Selecting from crystals that contain tin a crystal with a required formation energy

The question in this section is which of 11 crystals that contain tin has a formation energy of -2.53 eV/atom, to within 0.10 eV/atom. The formation energy was calculated one candidate at a time with PBE in SIESTA.

The volume per atom of each candidate is already known from earlier calculations and is listed in the table below.

| candidate | volume per atom (Å³) |
|---|---|
| ZnIn2SnO4 (P-3m1) | 16.84 |
| SnPb4Te4Se (Imm2) | 34.11 |
| CuAu2Sn3 (C2/m) | 22.30 |
| Sr2RuSnO6 (I4/m) | 13.30 |
| Zn2SnO4 (Pbam) | 12.18 |
| HfSnO4 (P2_1/c) | 12.92 |
| Si4Ge5Sn (Imm2) | 23.95 |
| NiCuSnBi (Pmm2) | 19.73 |
| CaSc2SnO6 (R-3) | 13.65 |
| Si2GeSn (P3m1) | 25.34 |
| GeSn2C (R3m) | 23.49 |

Previous results indicate that, for crystals that contain tin, those with a larger volume per atom tend to have a higher formation energy as well. I used this to select the candidates. The search started with CuAu2Sn3, giving a formation energy of -0.07 eV/atom. As this is too high, a crystal with a smaller volume per atom was needed, and HfSnO4, at 12.92 Å³, gives -2.49 eV/atom. This is within the tolerance, so this crystal is the one that was being looked for.